The question is which of 12 crystals that contain platinum has a transverse speed of sound of 1.561 km/s, within 0.060 km/s. We calculate the transverse speed of sound one candidate at a time, with PET-MAD-S 1.6 in UPET.

The table below gives the volume per atom of the candidates, as found in earlier calculations.

| candidate | volume per atom (Å³) |
|---|---|
| CsKPt4Se6 (R3m) | 27.574 |
| AlPt3 (Cu3Au type) | 14.800 |
| AuPtSn8 (C222) | 24.831 |
| Ag3Pt (Pmmm) | 16.763 |
| ZnPtAs2 (R3m) | 21.853 |
| TiAl2Pt (P3m1) | 15.622 |
| TiPtGe2 (Pmn2_1) | 16.716 |
| Al4CuPt (P4/mmm) | 16.661 |
| AuPt3 (Cu3Au type) | 15.841 |
| LaGaPt (P-62m) | 21.966 |
| Pd3PtSi2Ge2 (Pm) | 15.565 |
| LaPt2Sn (P4/mmm) | 21.427 |

In earlier results for crystals that contain platinum, the volume per atom and the transverse speed of sound mostly move in opposite directions: a larger volume per atom tends to come with a lower transverse speed of sound. This informs which candidate we take.

For AlPt3, the first candidate, the transverse speed of sound is 2.300 km/s. That is too high, so we turn to a crystal with a larger volume per atom: LaPt2Sn, whose volume per atom is 21.427 Å³. It gives 0.992 km/s. Since the value is too low, we pick a candidate with a smaller volume per atom. That is Ag3Pt, at 16.763 Å³, which yields 1.558 km/s. This crystal satisfies the requirement, and we can stop after three runs.